Among 11 crystals that contain iron, we look for a Debye temperature of 300.7 K, within 6.0 K. Calculations with EAM in LAMMPS 22 Jul 2025 test the candidates one after another.

Earlier calculations give the mean nearest-neighbour distance of each candidate. The table lists them.

```
candidate  structure  mean nearest-neighbour distance (Å)
FePt2Mo         Pmmm                                2.658
Fe3Co3Ni2       P2/m                                2.510
Fe2Ni3Au3      P-4m2                                2.616
FeNiPd2         P2/m                                2.641
TaFe2W       Heusler                                2.610
Fe9CoPd2      P4/mmm                                2.491
Fe2PdPt         Pmmm                                2.618
FeCoNi2        P-3m1                                2.504
FePd3           Pmmm                                2.663
Fe3CoNi8        Pmmm                                2.502
FeCo4           C2/m                                2.508
```

For crystals that contain iron, earlier results help. When the mean nearest-neighbour distance is larger, the Debye temperature is mostly lower. The choice follows this trend.

First up: Fe9CoPd2, with a Debye temperature of 411.6 K.

The value is above the target. Next is Fe2PdPt, with a larger mean nearest-neighbour distance of 2.618 Å. It gives 298.1 K.

That is close enough to 300.7 K. The search ends after two runs.